## Screening crystals of space group I4/m for a given longitudinal speed of sound

This section describes how I searched 12 crystals of space group I4/m for a longitudinal speed of sound of 8.958 km/s (within 0.200 km/s), computing the longitudinal speed of sound for each candidate in turn with PBEsol in VASP.

The volume per atom of each candidate is known from earlier calculations and is listed below.

| candidate | volume per atom (Å³) |
|---|---|
| YIn4N5 | 12.940 |
| NbNi4 | 11.617 |
| Tl2Te5 | 33.621 |
| ScAg4 | 17.176 |
| Sc4AlN5 | 10.687 |
| B2Te5 | 25.427 |
| Ni4Re | 11.075 |
| Ba2CaWO6 | 14.603 |
| Zr5Se4 | 21.465 |
| Sc4GaN5 | 10.905 |
| Pt4Mo | 14.932 |
| Sc4InN5 | 11.474 |

I picked the next candidate using a trend seen in earlier results for crystals of space group I4/m, where those with a larger volume per atom mostly have a lower longitudinal speed of sound.

Starting with Sc4InN5, I obtain 8.639 km/s.

The value is below the target. Moving to a smaller volume per atom, I calculated Sc4AlN5, whose volume per atom is 10.687 Å³, and found 10.076 km/s.

To bring the result down, I turned to Ni4Re, which has a larger volume per atom of 11.075 Å³. Its result is 5.927 km/s.

Since the result falls short of the target, the next candidate has a smaller volume per atom. I took Sc4GaN5 (10.905 Å³) and obtained 9.065 km/s.

With this result, the crystal meets the target value 8.958 km/s, and no further candidates were needed.